Which of 11 crystals that contain tungsten has a density of 16.3 g/cm³, within 0.4 g/cm³? I calculate the density candidate by candidate with MACE-MPA-0 in MACE 0.3.16.

The candidates and their known mean atomic masses:

```
candidate   structure  mean atomic mass (u)
RuWN           P4/nmm                   100
W3MoO12          P4mm                    52
WMoSi2Ge2        Aem2                    80
WMo6C7          P-6m2                    60
W3Mo4            C2/m                   134
W7Mo            Im-3m                   173
W3TeO12          Pmmm                    54
NbCrW3N5         P3m1                    77
Ti3Al2W3C4       P3m1                    66
CuW              R-3m                   124
W3P             I-42m                   146
```

For crystals that contain tungsten, earlier results show the mean atomic mass and the density mostly rising together: a higher mean atomic mass, a higher density. I choose the candidates with this in mind.

My first calculation is for W3Mo4. It gives 14.0 g/cm³.

The last value is too low. I continue with W3P, whose mean atomic mass of 146 u is higher, and get 16.5 g/cm³.

The result is close enough to 16.3 g/cm³, so this crystal is my answer.